Among 13 crystals that contain indium, a crystal is sought whose band gap is 0.48 eV, within 0.07 eV. Each candidate is calculated in turn with PBE, using the unnamed code.

For each candidate, previous calculations provide the mean nearest-neighbour distance, as shown below.

```
candidate,structure,mean nearest-neighbour distance (Å)
In2Si2O7,Fd-3m,1.8849
LiGaInCuO4,P3m1,1.8901
Sc3InN4,R-3m,2.2665
GaInO3,P6_3/mmc,2.0151
Al2In2Sb3As,R3m,2.6744
AlIn2N3,P6_3mc,2.0348
InAg9AuBi,P3m1,2.9368
Al2InAs2P,Imm2,2.4455
In3SbP2,I-4m2,2.6506
In4Br3Cl,Cm,2.9990
MgGaInO4,R3m,2.0095
In4AsP3,I2_12_12_1,2.5940
AlIn5Sb4N2,Pm,2.4119
```

Within crystals that contain indium, earlier data show that crystals with a larger mean nearest-neighbour distance mostly have a smaller band gap. This is used to direct the search.

The calculation for AlIn5Sb4N2, the first candidate, gives a band gap of 0.00 eV.

The result falls short of the target, so the search turns to a smaller mean nearest-neighbour distance. With AlIn2N3 (P6_3mc), whose mean nearest-neighbour distance is 2.0348 Å, the value is 0.40 eV.

The last two results, joined by a straight line, point to a mean nearest-neighbour distance near 1.9594 Å. The closest remaining candidate, MgGaInO4 (2.0095 Å), gives 1.95 eV.

As the value is above the target, GaInO3 is tried next, having a larger mean nearest-neighbour distance (2.0151 Å). It yields 1.34 eV.

Status: no match. Wanted mean nearest-neighbour distance: between 2.0151 Å and 2.0348 Å, as inferred from the results so far and the search rule. Untried candidates in that range: none. Closest result: AlIn2N3 (P6_3mc), 0.40 eV.